Among 12 crystals that contain selenium, the search is for a crystal with a mean nearest-neighbour distance of 2.12 Å, within 0.01 Å, and the candidates are taken one by one and calculated with PBE+D3(BJ) using GPAW 26.7.0.

The mean atomic mass of each candidate is already known and is listed in the table below.

```
candidate    structure  mean atomic mass (u)
NbMoSe2S2        P-6m2                 68.49
NaGaSe2          P-6m2                 62.66
Sb2As2Te5Se         Pm                111.03
K2Al2Se3S         P3m1                 50.14
Sn3Se5S             Cm                 87.01
As2Se3          P2_1/c                 77.35
Se2S7               P1                 42.48
Pt2TeSe2S         P3m1                117.96
SnSe2             Ibam                 92.22
Hf4Se3S5            Cm                 92.60
Ta2Nb2Se7S          Cm                 94.38
ZnAg2SiSe4       P-3m1                 78.14
```

The choice of candidates is guided by earlier results for crystals that contain selenium, in which the mean nearest-neighbour distance is mostly larger where the mean atomic mass is higher. For the first candidate, NbMoSe2S2, the result is 2.50 Å. The result is too high, so a candidate with a lower mean atomic mass is needed, and Se2S7, at 42.48 u, gives 2.12 Å. This crystal thus meets the target of 2.12 Å, which concludes the search.